### Search for a target maximum atomic spin moment among crystals that contain aluminium

This section identifies which of 14 crystals that contain aluminium has a maximum atomic spin moment of 4.7 μB, within 0.2 μB. The maximum atomic spin moment is calculated for one candidate at a time with PBE+U in VASP. The table below lists the volume per atom of each candidate, taken from earlier calculations.

| candidate | volume per atom (Å³) |
|---|---|
| EuAl2B2O7 (R-3c) | 14.39 |
| Eu3AlO4F (I4/mcm) | 14.58 |
| NaV3AlO8 (Cm) | 10.92 |
| EuAlClF4 (Pmmn) | 15.67 |
| Al2Fe2As2O9 (Pbam) | 12.80 |
| GdAl6Cu6 (Immm) | 14.81 |
| Na2AlCoF7 (Imma) | 12.51 |
| Eu2Al3Co14 (R-3m) | 13.45 |
| EuZnAl (Pnma) | 23.54 |
| Eu6Al16Pd7 (Fm-3m) | 19.18 |
| BaAlNiF7 (C2/c) | 13.61 |
| Ca2Al2FeO6 (P1) | 12.94 |
| GdAl10Ru2 (Cmcm) | 16.47 |
| AlFe2O4 (R3m) | 10.52 |

Earlier calculations on crystals that contain aluminium indicate that volume per atom and maximum atomic spin moment mostly rise together: a larger volume per atom usually accompanies a larger maximum atomic spin moment. The candidates are chosen accordingly.

Calculated first, NaV3AlO8 has a maximum atomic spin moment of 1.1 μB. Since the result is too low, GdAl10Ru2 is chosen next for its larger volume per atom (16.47 Å³). Its calculation yields 6.9 μB. Following a straight line through the two most recent results leads to a volume per atom near 14.36 Å³. The next candidate is therefore EuAl2B2O7, at 14.39 Å³, giving 6.7 μB. This is too high, so a crystal with a smaller volume per atom is taken next: Na2AlCoF7, whose volume per atom is 12.51 Å³. It gives 2.8 μB. The last two results, taken on a straight line, point to a volume per atom of about 13.43 Å³. The closest remaining crystal, Eu2Al3Co14 with 13.45 Å³, gives 6.7 μB. By a linear estimate, the target corresponds to a volume per atom of about 12.97 Å³. Ca2Al2FeO6, whose volume per atom of 12.94 Å³ is nearest among the remaining candidates, yields 3.6 μB. The search ended without a match. The results so far and the rule that guided the search place the wanted crystal at a volume per atom between 12.94 Å³ and 13.45 Å³, but none of the untried candidates lies in that range. The closest result was that of Ca2Al2FeO6, at 3.6 μB.